Finding the pressure at which Fe6CuSn4 (R-3m) reaches a target net spin moment per atom

At which pressure the net spin moment per atom of Fe6CuSn4 (R-3m) comes to 1.08 μB, within 0.01 μB, is settled here by calculations with PBEsol in VASP. Within this work, runs are possible at 0, 5, 10 and 20 GPa and at no other settings.

Starting at 5 GPa, the calculation gives 1.10 μB. Since the value is too high and one run alone cannot show the direction, a second run follows at 10 GPa, giving 1.08 μB. Here the tolerance is met, and the search stops after two runs in total.